## Finding the biaxial strain in the (100) plane that sets the band gap of InB2N3 (Cmc2_1)

This search finds the biaxial strain in the (100) plane for which the band gap of InB2N3 (Cmc2_1) equals 1.22 eV within 0.04 eV. Calculations: PBE+D4, VASP. Geometries were taken from an earlier relaxation with PBEsol. Calculations exist for -1.5, -0.75, 0, +0.75 and +1.5 % and for no other settings.

A first calculation at +0.75 % returns 0.69 eV.
Below target. With only one run the direction is unclear, so we test 0 %, which gives 0.89 eV.
A straight line through the last two points gives about −1.24 %. The nearest available setting is −1.5 %. It yields 1.24 eV.
That matches 1.22 eV within the tolerance, and the search is done.